Search over pressure for a wanted lattice parameter a of LaV2AgO6 (P4/mmm)

This search looked for the pressure that brought the lattice parameter a of LaV2AgO6 (P4/mmm) to 3.895 Å, with a tolerance of 0.003 Å, using PET-OMat-S in UPET 0.3.1. The workflow allowed runs at 0, 2, 4 and 8 GPa and at no other settings.

Starting at 0 GPa, the calculated value was 3.911 Å.

Because pressure usually shortens the lattice parameters, a result that was too high indicated which side to search next. The workflow ran 4 GPa and obtained 3.875 Å.

A straight line through the last two runs reached the target at about 1.8 GPa. The nearest setting available was 2 GPa, which gave 3.893 Å.

This met the tolerance, and no further runs were needed. In total, three runs were made.